The aim was to find the share of Ge replaced by Si for which Co3NiGe2 (Pm) has a net spin moment per atom of 0.20 μB, to a tolerance of 0.01 μB. Calculations were carried out with PBEsol in VASP 6.6.1. Runs are available at 0, 25, 50, 75 and 100 % and at no other settings.

The search started at 75 %, where the value obtained was 0.17 μB. With the value too low and only one run available, the direction was uncertain, so a second calculation was carried out at 25 %. It gave 0.23 μB. From a linear estimate through the last two runs, the target should be reached at roughly 50 %. At 50 %, the closest accessible setting, the value was 0.20 μB. The result is within the tolerance, and no further runs were needed. In total the search took three runs.